Search among crystals that contain silver for a target bulk modulus

The bulk modulus was to come to 77 GPa, within 2 GPa, for one of 10 crystals that contain silver. The candidates were calculated singly with PET-OMAD-S in UPET 0.3.1.

Values of the formation energy from earlier calculations are given below for all candidates.

\begin{tabular}{lrr}
\hline
candidate & structure & formation energy (eV/atom) \\
\hline
Al2CuAg & P2/m & -0.09 \\
Ag6BiPS6 & R3 & -0.12 \\
InAg6Au & P4/mmm & -0.04 \\
TiGa2Ag & P4/mmm & -0.33 \\
Ag3Pd & Cu3Au type & -0.04 \\
AlAg & NiAs type & -0.09 \\
Zn2GaAgS4 & Pmn2\_1 & -0.67 \\
Ti2CuAg & P4/mmm & -0.02 \\
Ag2Sb & R-3m & 0.15 \\
Zn3Ag5 & Amm2 & -0.06 \\
\hline
\end{tabular}

The candidates were ordered using earlier results for crystals that contain silver: in those, a higher formation energy mostly meant a higher bulk modulus. For AlAg, the first candidate, the bulk modulus came out as 112 GPa. Since the value exceeded the target, TiGa2Ag, with its lower formation energy of -0.33 eV/atom, was taken next, giving 107 GPa. This was too high, so a crystal with a lower formation energy came next: Zn2GaAgS4, whose formation energy was -0.67 eV/atom. It gave 73 GPa. Across three runs, the best result was 73 GPa, obtained for Zn2GaAgS4. The results and the rule guiding the search indicated that the wanted crystal should have a formation energy between -0.67 eV/atom and -0.33 eV/atom. Since no untried candidate lay in that range, the search was ended there.